Which of 12 crystals of space group P1 that contain nitrogen has a band gap of 1.4 eV, within 0.2 eV? The band gap is calculated for one candidate at a time, with HSE06 in VASP. The crystal structures were relaxed beforehand with PBEsol. The table lists the mean atomic mass of all candidates, known beforehand.

| candidate | mean atomic mass (u) |
|---|---|
| TiSi2GeN4O2 | 26.47 |
| Al3In2BN6 | 33.79 |
| Ti2SiGeN4O2 | 28.45 |
| Al3InB2N6 | 25.12 |
| Sc2Al2GaInN6 | 34.37 |
| SiGe2CN4O2 | 27.34 |
| SiGe3N4O2 | 33.40 |
| Zr2HfSi3N8 | 39.80 |
| Si3GeN4O2 | 24.49 |
| TaNbPN | 79.71 |
| SiGe2PbN4O2 | 46.86 |
| AlGaIn2N4 | 47.80 |

For crystals of space group P1 that contain nitrogen, earlier results link mean atomic mass and band gap. A higher mean atomic mass mostly means a smaller band gap. The next candidate is chosen on that basis.

1. The first candidate is Al3InB2N6. Its band gap comes out as 4.5 eV.
2. The value is too high, so the search moves to a higher mean atomic mass. SiGe2PbN4O2 has 46.86 u, and its result is 2.9 eV.
3. Too high. So the next pick has a higher mean atomic mass. AlGaIn2N4, with 47.80 u, gives 1.7 eV.
4. The result is above the target. TaNbPN has a higher mean atomic mass (79.71 u) and is tried next. It gives 0.2 eV.

Search closed with no hit. Lower bound on mean atomic mass: 47.80 u. Upper bound: 79.71 u. Both come from the results so far and the rule behind the search. The untried candidates all lie outside these bounds. Nearest result: AlGaIn2N4, 1.7 eV.